At what biaxial strain in the (0001) plane does the mean nearest-neighbour distance of Ta2C (CdI2 type) reach 2.186 Å, to within 0.002 Å? Calculations with PBE in SIESTA answer the question. The calculations can only be run at a fixed set of settings, however: -2, -1, 0, +1 and +2 %.

A first calculation at 0 % comes out at 2.197 Å. At this point the value is too high. It is well established that stretching a crystal usually moves its atoms apart, so -1 % is the sensible next step. It gives 2.187 Å. That lies within the tolerance, and no further runs are needed.